Which of 14 films that contain silicon has an ionisation energy of 5.91 eV, within 0.10 eV? I calculate the ionisation energy with HSE06 in VASP, one candidate at a time. Before starting, I list the band gap of the candidates, which earlier calculations have already provided.

| candidate | crystal structure | film | band gap (eV) |
|---|---|---|---|
| Ag2SiTe3(010) | Cmc2_1 | 11.4 Å | 1.51 |
| LiInSi2O6(001) | C2/c | 5.1 Å | 2.93 |
| SiO2(110) | rutile | 8.9 Å | 5.63 |
| Cu2SiS3(100) | Cmc2_1 | 16.2 Å | 2.72 |
| SiN2(110) | Pa-3 | 7.9 Å | 1.75 |
| GaSiO3(11-20) | P-31m | 9.4 Å | 4.77 |
| CdSiN2(010) | Pna2_1 | 16.7 Å | 2.72 |
| CdAg2SiTe4(100) | I-42m | 6.3 Å | 2.25 |
| ZnSiO3(11-20) | R-3 | 9.5 Å | 4.77 |
| Cu2SiSeS2(010) | Imm2 | 5.5 Å | 1.68 |
| Sr3SiO(001) | Pnma | 14.1 Å | 0.41 |
| Ag2SiSe3(100) | Cmc2_1 | 12.0 Å | 2.15 |
| SiGeN2O(010) | Cc | 5.6 Å | 3.51 |
| AlSiP3(001) | Pnma | 9.1 Å | 0.83 |

I choose the candidates using a trend from earlier results: among films that contain silicon, the ionisation energy is mostly higher where the band gap is larger. The first candidate is CdAg2SiTe4(100), and its ionisation energy comes out as 5.62 eV. This is too low, so I take a crystal with a larger band gap next: Cu2SiS3(100), whose band gap is 2.72 eV. It gives 5.88 eV. That fits 5.91 eV within the tolerance, and the search ends after two runs.